### Finding the biaxial strain in the (001) plane that gives Ba2ZrPbO6 (Fm-3m) a chosen minimum direct gap

We want to find the biaxial strain in the (001) plane at which Ba2ZrPbO6 (Fm-3m) has a minimum direct gap of 2.47 eV, with a tolerance of 0.02 eV. To do this, we run r2SCAN+rVV10 calculations in VASP 6.6.1 at several settings. The structures themselves come from an earlier relaxation with PBE, not from the method used for the properties. The calculations can only be run at the following settings: -3, -2, -1 and 0 %.

Our first calculation is at −3 %. The result is 2.95 eV. We started at the edge of the range of settings. That result was too high, which left only the settings on one side as candidates. Of these, −2 % came next, with a result of 2.78 eV. From a linear estimate based on the last two runs, about −0.2 % should reach the target. The closest setting available is 0 %, giving 2.47 eV. This meets the target within the tolerance, and the search stops here. All together, three runs were made.